# Selecting among crystals of three elements by band gap

The aim is to find, among 10 crystals of three elements, a crystal whose band gap comes to 3.4 eV within 0.2 eV. The band gap of one candidate at a time is calculated with SCAN+rVV10 in VASP 6.6.1. The crystal structures used here had already been relaxed with PBEsol before these calculations were run. The known mean atomic masses of the candidates are given in the table that follows.

<table>
<tr><th>candidate</th><th>structure</th><th>mean atomic mass (u)</th></tr>
<tr><td>Cu3BiTe4</td><td>Fmm2</td><td>114</td></tr>
<tr><td>ZnSnP2</td><td>I-42d</td><td>62</td></tr>
<tr><td>Si3Ge3N8</td><td>R3</td><td>30</td></tr>
<tr><td>GdScO3</td><td>Pnma</td><td>50</td></tr>
<tr><td>Co3Ni2Cu3</td><td>P2/m</td><td>61</td></tr>
<tr><td>NiWO4</td><td>P2/c</td><td>51</td></tr>
<tr><td>YScO3</td><td>Pnma</td><td>36</td></tr>
<tr><td>Hf2AsP</td><td>P6_3/mmc</td><td>116</td></tr>
<tr><td>HfTiCu3</td><td>P4mm</td><td>83</td></tr>
<tr><td>In2Fe4Co</td><td>R-3m</td><td>73</td></tr>
</table>

Since earlier results for crystals of three elements show that those with a higher mean atomic mass mostly have a smaller band gap, the mean atomic mass served as a guide in choosing the next candidate.

For Hf2AsP, the first crystal tried, the result is 0.0 eV. The result is too low. A crystal with a lower mean atomic mass is chosen next, namely Co3Ni2Cu3, with 61 u, and the calculation gives 0.0 eV. Being below the target, this calls for a lower mean atomic mass. The next candidate is therefore Si3Ge3N8, whose mean atomic mass of 30 u leads to 3.4 eV. This crystal is the one that was looked for, and the search stopped here.